Which of 10 crystals of space group P-62m has a density of 8.2 g/cm³, within 0.4 g/cm³? We calculated the density with PBEsol in Quantum ESPRESSO, one candidate at a time. The mean atomic mass of each candidate is known and given in the table.

| candidate | mean atomic mass (u) |
|---|---|
| PdPtP | 111 |
| Mg4AsBr5 | 57 |
| TiPdGe | 76 |
| Ni6Sn2B | 67 |
| V3Au2TeS6 | 72 |
| Sc6CoTe2 | 65 |
| Ti3Co3Si2Ge | 50 |
| Pt2Si | 139 |
| Mg4AsI5 | 81 |
| Mg4AsCl5 | 35 |

We guided the choice by a trend seen in earlier results for crystals of space group P-62m. Those with a higher mean atomic mass mostly show a higher density.

Mg4AsCl5 was calculated first. It gives 2.3 g/cm³. The value is too low. The next candidate, TiPdGe, has a higher mean atomic mass of 76 u and gives 8.2 g/cm³. This crystal meets the target of 8.2 g/cm³, and the search ends.